Films that contain aluminium screened for electron affinity

Among 11 films that contain aluminium, one with an electron affinity of 1.9 eV (tolerance 0.1 eV) is sought. Each candidate is calculated in turn at the PBE level in GPAW 26.7.0. All calculations used geometries relaxed beforehand with PBEsol.

Values of band gap for each candidate, from earlier calculations, are listed below.

| candidate | crystal structure | film | band gap (eV) |
|---|---|---|---|
| AlCuSe2(110) | I-42d | 5.9 Å | 0.716 |
| AlN(10-10) | wurtzite | 8.1 Å | 2.601 |
| Al2GaP3(11-20) | P3m1 | 7.7 Å | 1.331 |
| Al4Ga2Sb3As3(11-20) | – | 9 Å, As at the surface | 0.824 |
| Al2BiAs(11-20) | P3m1 | 8.5 Å | 1.036 |
| Al2PN(11-20) | R3m | 8.6 Å | 0.684 |
| ScAlO3(11-20) | R3c | 5.1 Å | 3.626 |
| AlAs(110) | zinc blende | 10.0 Å | 0.764 |
| Al2O3(0001) | R-3c | 6.5 Å | 5.089 |
| AlGa3Sb4(010) | Cm | 10.8 Å | 0.513 |
| LiAlO2(11-20) | R-3m | 7.0 Å | 3.277 |

Earlier results show that electron affinities of films that contain aluminium mostly fall as their band gaps rise. The choice of candidates follows this. First run: Al2PN(11-20), with an electron affinity of 4.3 eV. The result exceeds the target. The next candidate has a larger band gap: Al2O3(0001) (5.089 eV), which gives 1.9 eV. The crystal therefore matches the target, and no further candidates are needed.